This search varies the strain along [0001] under uniaxial stress for Ga3AlAs4 (P3m1). The target transverse strain is -0.12 %, within 0.02 %. Each run is a calculation with PBE in VASP. Runs are possible only at -1.5, -0.75, +0.75 and +1.5 %.

First run at -0.75 %. Result: 0.12 %.

The value is too high. We know that a crystal that is stretched in one direction usually shrinks across it. So we move to +0.75 %. The result is -0.11 %. The result is close enough to the target. No further run is needed.